To find an estimated Vickers hardness of 7.94 GPa, within 0.30 GPa, among 11 crystals that contain aluminium, we calculate the estimated Vickers hardness of single candidates in turn, with r2SCAN in the unnamed plane-wave code.

Below is the formation energy of each candidate, taken from earlier calculations.

```
candidate      structure  formation energy (eV/atom)
Al4As3P               Pm                       -0.65
AlSb         zinc blende                       -0.27
AlIn3P3N            P3m1                       -0.27
Al5Ga3As4P4           Cm                       -0.36
Al2GaN3             P3m1                       -1.30
AlGa3In2N6          P3m1                       -0.53
AlGa2In3P6          P31m                       -0.44
AlIn3Sb3As           R3m                       -0.27
AlAs                Pa-3                       -0.46
AlP          zinc blende                       -0.75
AlGa2In3N6          P3m1                       -0.44
```

We let earlier results for crystals that contain aluminium guide the choice. In those, a higher formation energy mostly came with a lower estimated Vickers hardness.

1. We begin with Al4As3P, for which the calculation gives 6.85 GPa.
2. The value lies below the target. Moving to a lower formation energy, we calculate AlP, whose formation energy is -0.75 eV/atom, and get 7.79 GPa.

That is close enough to the target of 7.94 GPa, so this crystal is our answer.